Screening films with (11-20) faces for ionisation energy

The search looks among 13 films with (11-20) faces for one with an ionisation energy of 6.91 eV, within 0.10 eV. Candidates are calculated one by one with r2SCAN+D3(BJ)-ATM in the unnamed code.

Below is the band gap of each candidate, taken from earlier calculations.

| candidate | crystal structure | film | band gap (eV) |
|---|---|---|---|
| Si2GeSnC2(11-20) | P3m1 | 7.1 Å | 0.324 |
| In4CdSb4S(11-20) | R3m | 6.8 Å | 0.661 |
| LaYO3(11-20) | P-3m1 | 5.6 Å | 2.817 |
| KBrO3(11-20) | R3m | 8.9 Å | 4.675 |
| Ca2NCl(11-20) | R-3m | 9.0 Å | 1.420 |
| Al3InBAs5(11-20) | R3m | 7.9 Å | 1.231 |
| LiTaO3(11-20) | R3c | 5.2 Å | 4.452 |
| RbSbF6(11-20) | R-3 | 3.9 Å | 6.675 |
| ScInN2(11-20) | P3m1 | 3.6 Å | 1.815 |
| AlGaInP3(11-20) | P3m1 | 7.9 Å | 1.657 |
| Ga2SbAs(11-20) | P3m1 | 8.4 Å | 1.333 |
| Ga2SbP(11-20) | R3m | 8.3 Å | 1.148 |
| MgSnO3(11-20) | R-3 | 10.7 Å | 1.978 |

Among films with (11-20) faces, a larger band gap has mostly gone with a higher ionisation energy in earlier results. The search uses this to pick the next candidate.

The search starts with In4CdSb4S(11-20), which gives 4.93 eV.

With the value too low, the next candidate is LaYO3(11-20), with a larger band gap (2.817 eV). It yields 3.96 eV.

Contrary to the rule, LaYO3(11-20) leads away from the target. The band gap alone does not decide the outcome, and the search continues. Since the value is below the target, RbSbF6(11-20) is chosen for its larger band gap of 6.675 eV. Its result is 9.99 eV.

The last two results, joined by a straight line, point to a band gap of about 4.704 eV. KBrO3(11-20), at 4.675 eV, is the closest left and gives 6.85 eV.

This crystal satisfies the target, and no further candidates are needed.